### A target density sought within crystals that contain cobalt

This entry records the search for a crystal, among 13 crystals that contain cobalt, with a density of 10.67 g/cm³, within 0.30 g/cm³. The density is calculated with PBEsol in VASP, one candidate at a time. Each candidate is listed below with its previously known mean atomic mass.

```
candidate      structure  mean atomic mass (u)
CoPd             WC type                 82.68
Fe3Co               Immm                 56.62
FeCo3Si4              R3                 43.12
Al8CoCuRh2Ru4       Cmmm                 59.28
Co3RhRu2            P3m1                 80.31
Al3CoCu             P3m1                 40.69
CoNi4Pd5           P-6m2                 82.58
Al5Co             I4/mcm                 32.31
Co2IN              P-4m2                 64.69
CoPdPt2Si4            Pm                 83.48
FeCo3Ni              R3m                 58.27
BaLi9Co2          P6/mmm                 26.47
Co5Pt3SiGe3         P3m1                 93.82
```

Among crystals that contain cobalt, earlier results indicate that a higher mean atomic mass mostly goes with a higher density. The choice of candidates follows this trend.

The initial calculation, for Co5Pt3SiGe3, returns 12.31 g/cm³. With the value too high, CoNi4Pd5 is chosen next for its lower mean atomic mass of 82.58 u. The calculation returns 10.76 g/cm³. This lies within the tolerance around the target of 10.67 g/cm³, so this crystal is the one sought. The search required two runs.